**Search over pressure for a chosen lattice parameter a of YNbTe2Se2 (P-6m2)**

At which pressure does the lattice parameter a of YNbTe2Se2 (P-6m2) reach 3.8320 Å, within 0.0100 Å? I answer this with rev-vdW-DF2 calculations in VASP 6.6.1. Only the following settings can be used for a run: 0, 2, 4, 6 and 8 GPa.

My first run is at 4 GPa and gives 3.7861 Å. At this point the result was too low. It is known that pressure usually shortens the lattice parameters, so the next run used 0 GPa and gave 3.8962 Å. From the last two runs, a linear estimate gives roughly 2.3 GPa. I use 2 GPa, as close as the settings allow, and get 3.8381 Å. With that, the target is met and no further runs are needed.

I collect all of the runs in the following table, in the order in which they were made.

| pressure (GPa) | a (Å) |
|---|---|
| 4 | 3.7861 |
| 0 | 3.8962 |
| 2 | 3.8381 |